Finding the strain along [001] under uniaxial stress that gives La2Zr2O7 (Fd-3m) the wanted band gap

We want the strain along [001] under uniaxial stress at which La2Zr2O7 (Fd-3m) has a band gap of 3.997 eV, within 0.007 eV. The calculations for this are done with PBE in Quantum ESPRESSO. Only the settings 0, +1.5, +3 and +4.5 % can be used for the runs, so we have to pick from this list.

For a start, we try +1.5 %, which gives 3.961 eV.

This value is below the target. With only one run, we cannot yet tell which direction helps, so we try +3 % next and get 3.912 eV.

The linear estimate from the last two runs is about +0.4 %. The closest setting we can use is 0 %, which gives 4.000 eV.

Good, that lies within the tolerance of the target value. The search ends here.